A target effective electron mass among crystals of three elements

Using SIESTA 5.4.2 with PBE+D3(BJ), we calculate the effective electron mass of 8 crystals of three elements one at a time until one comes within 0.010 mₑ of 0.100 mₑ. Each candidate's band gap has been calculated before, and the values are gathered here.

| candidate | structure | band gap (eV) |
|---|---|---|
| Zn4SeS3 | P3m1 | 1.9 |
| MgCdCl4 | C2/m | 4.0 |
| AlIn7P8 | P-42m | 1.0 |
| Zn5CdS6 | P3m1 | 1.9 |
| Cd7Se6S | Imm2 | 0.7 |
| MgZn6O7 | Imm2 | 1.1 |
| Ca2BeF6 | Immm | 6.1 |
| ZnIn2Se4 | Aem2 | 0.9 |

Among crystals of three elements, earlier results indicate that the band gap and the effective electron mass tend to rise together. This is used to guide the choice. We begin with Zn4SeS3, whose effective electron mass comes out as 0.168 mₑ. Since the result is above the target, the next candidate should have a smaller band gap. We pick MgZn6O7 (1.1 eV), which gives 0.183 mₑ. Against the rule of thumb, the result for MgZn6O7 moved away from the target, so the band gap is clearly not all that counts. The search continues. With the result above the target, we try Cd7Se6S, whose band gap of 0.7 eV is smaller. Its result is 0.072 mₑ. A straight line through the last two results puts the target at a band gap of about 0.8 eV. Of the remaining candidates, ZnIn2Se4 (0.9 eV) comes closest, and it gives 0.101 mₑ. So this crystal is the one sought, found in four runs.